At which biaxial strain in the (10-10) plane does the strain normal to the plane of Ti4W5 (P-3m1) reach −1.9 %, within 0.2 %? We answer this with HSE03 calculations in the unnamed plane-wave code. The calculations can be set up for the following settings and no others: -2, -1, +1 and +2 %.

Starting at +1 % gives −0.9 %.

It is known that a crystal that is stretched in a plane usually gets thinner across it. The value so far is too high, so the next run uses +2 %, with a result of −2.0 %.

This falls within the tolerance. The search is complete after two runs.